Finding a crystal with the wanted maximum atomic spin moment among crystals that contain molybdenum

Our target is a maximum atomic spin moment of 1.06 μB, within 0.10 μB, among 10 crystals that contain molybdenum. The maximum atomic spin moment is calculated one crystal at a time with LDA in FLEUR. The crystal structures had been relaxed beforehand, using PBE. Here is the density of states near the Fermi level for each candidate, taken from earlier calculations.

| candidate | structure | DOS within 0.2 eV of the Fermi level (states/eV per atom) |
|---|---|---|
| CrMoC2 | R-3m | 0.788 |
| Fe3Mo3Sn2 | P-6m2 | 0.659 |
| VMoN2 | P4/mmm | 0.867 |
| Ba2CoMoO6 | Fm-3m | 0.456 |
| CrMoB4 | P6/mmm | 0.696 |
| Ba2FeMoO6 | Fm-3m | 0.216 |
| TiCo4Mo | F-43m | 1.805 |
| Fe3Mo3Ge2 | Pmmm | 0.978 |
| MnMoP2 | P-3m1 | 0.528 |
| HfMoSe4 | P4/mmm | 0.601 |

Among crystals that contain molybdenum, a higher density of states near the Fermi level mostly goes with a smaller maximum atomic spin moment, according to earlier results. That helps us pick the next candidate.

Starting with Ba2CoMoO6, we get 2.60 μB. Above the target, so we choose Fe3Mo3Ge2, whose density of states near the Fermi level of 0.978 states/eV per atom is higher, and obtain 2.18 μB. That is too high, so next we take a crystal with a higher density of states near the Fermi level: TiCo4Mo, whose density of states near the Fermi level is 1.805 states/eV per atom. It gives 0.00 μB. Let's close this search. Our rule and the runs so far tell us the right crystal should sit between 0.978 states/eV per atom and 1.805 states/eV per atom in density of states near the Fermi level. There is no remaining candidate in that interval. Of everything we computed, TiCo4Mo came closest, with 0.00 μB.